The target was a lattice parameter c of 6.429 Å for AlCoCu (Pm), within 0.005 Å, reached by varying the pressure. The calculations used PBE in VASP 6.6.1. Runs were possible only at 0, 2.5, 5 and 7.5 GPa.

The first run, at 7.5 GPa, gave 6.319 Å.

It is known that pressure usually shortens the lattice parameters. Because the current value was too low, 5 GPa was chosen next. It gave 6.352 Å.

The last two results, joined by a straight line, pointed to about -0.8 GPa. The nearest setting was 0 GPa, which gave 6.426 Å.

The tolerance was met at this point, and the search for 6.429 Å was complete.